We looked for the strain along [0001] under uniaxial stress at which ZrN (NiAs type) has a volume per atom of 12.587 Å³, to within 0.006 Å³, using r2SCAN in VASP. Runs were only possible at -1, -0.5, 0, +0.5 and +1 %.

The first run, at -1 %, gave 12.494 Å³. Because stretching a crystal usually gives it more volume and the last result was too low, the next setting followed directly: -0.5 %. Its run gave 12.525 Å³.

A linear estimate from the last two runs gave about +0.50 %. At +0.5 %, the nearest available setting, the result was 12.588 Å³. This was within the tolerance, so the search ended after three runs.